Which of 9 crystals that contain strontium has a volume per atom of 28.3 Å³, within 0.6 Å³? Candidates are calculated one at a time, using r2SCAN in VASP 6.6.1.

Each candidate's mean atomic mass is listed below. No calculation is needed for it.

| candidate | mean atomic mass (u) |
|---|---|
| SrCa3Zn2P4 (Amm2) | 46.25 |
| SrW2O6 (P-31m) | 61.25 |
| Sr2HfSnO6 (P4/mmm) | 56.84 |
| Sr3HfGeO7 (I4mm) | 52.16 |
| Ba3SrS6 (Imm2) | 69.20 |
| Sr2RuSnO6 (P4/mmm) | 49.10 |
| Sr2WMoO6 (Fm-3m) | 55.10 |
| BaSrHfTiO6 (F-43m) | 54.73 |
| SrSeS (Cmmm) | 66.22 |

Earlier results for crystals that contain strontium show a trend. Those with a higher mean atomic mass mostly have a larger volume per atom. This guides the choice.

Sr2HfSnO6 is calculated first. It gives 13.6 Å³. The result is too low. Next is Ba3SrS6, with a higher mean atomic mass (69.20 u). It gives 28.0 Å³. This is the crystal that was looked for. The search took two runs.